At which share of Ti replaced by Hf does the refractive index of TiO2 (P4_2/mnm) reach 2.83, within 0.03? We answer this with PBEsol calculations in VASP 6.6.1. The available settings are 0, 25, 50, 75 and 100 %. No other settings can be run.

Starting at 100 % yields 2.17.

The first run used an end setting and gave a value that was too low. Only settings on one side remain. The next is 50 %, which gives 2.49.

Right direction, but too short. We continue to 25 % and get 2.65.

The value moved toward the target but stopped short. At 0 %, further on, it is 2.82.

The value is close enough. The search ends after four runs.